Locating the strain along [001] under uniaxial stress at which GaN (zinc blende) attains a target minimum direct gap

The question addressed is which strain along [001] under uniaxial stress brings the minimum direct gap of GaN (zinc blende) to 1.489 eV, within 0.007 eV. Answers are obtained from PBEsol calculations carried out in FLEUR. All structures were first relaxed using PBE, and the present calculations were performed on these relaxed structures. Calculations are available only at the following settings: 0, +0.8, +1.6 and +2.4 %.

A first calculation is made at 0 % and returns 1.502 eV.

The first run lay at the limit of the available settings, and its value is too high. Of the settings left, +1.6 % is taken next. The result is 1.434 eV.

The target lies between the results at 0 % and +1.6 %, so the next run is made at +0.8 %, between the two. It gives 1.469 eV.

The adjacent settings 0 % and +0.8 % enclose the target of 1.489 eV between their results, and no further setting lies between them. Neither result is within the tolerance. The closest result is that of 0 %, 1.502 eV, and a straight line between the two reaches the target near +0.32 %.